There are 9 crystals that contain scandium to choose from. We look for one with a density of 6.74 g/cm³, within 0.08 g/cm³. The density is calculated with PBEsol in the unnamed plane-wave code, one candidate at a time.

The mean atomic mass is already known for each candidate. The table lists it.

| candidate | mean atomic mass (u) |
|---|---|
| Sc4AlRu3 (Im-3m) | 64 |
| Y3Sc2GaN6 (C2/m) | 43 |
| Sc5InN6 (P-3m1) | 35 |
| YSc2AlO6 (P-6m2) | 30 |
| ScIn2Cu3O6 (C2/m) | 47 |
| SrSc2ZrO6 (Pmc2_1) | 36 |
| CaSc2NbO6 (R32) | 32 |
| ScTaS2 (P-6m2) | 73 |
| Sc2Pb2Te5 (Cm) | 127 |

We know something about crystals that contain scandium from earlier results. Their mean atomic mass and density mostly rise together. So a candidate with a higher mean atomic mass likely has a higher density.

The first candidate is Sc5InN6. Its density comes out as 5.15 g/cm³.

This is too low. So we pick a crystal with a higher mean atomic mass: ScTaS2, with 73 u. It gives 6.23 g/cm³.

Too low. We move to a higher mean atomic mass and choose Sc2Pb2Te5 (127 u). The result is 6.69 g/cm³.

The tolerance is met. We have found the crystal we were looking for.